### Biaxial strain in the (001) plane as a handle on the mean nearest-neighbour distance of Al2AsP (P-4m2)

Task: find the biaxial strain in the (001) plane at which the mean nearest-neighbour distance of Al2AsP (P-4m2) reaches 2.4236 Å, within 0.0020 Å. Each trial is a PBEsol calculation in Quantum ESPRESSO. For this exercise, the available settings are limited to 0, +1.5, +3 and +4.5 %.

A first calculation at 0 % yields 2.3987 Å. So far the result is too low, and it is known that stretching a crystal usually moves its atoms apart. The search therefore continues with +1.5 % and obtains 2.4108 Å. Drawing a straight line through the last two results gives an estimate of about +3.1 %. We run at +3 %, the nearest available setting, and get 2.4229 Å. With this, the result is within the tolerance and we stop after three runs.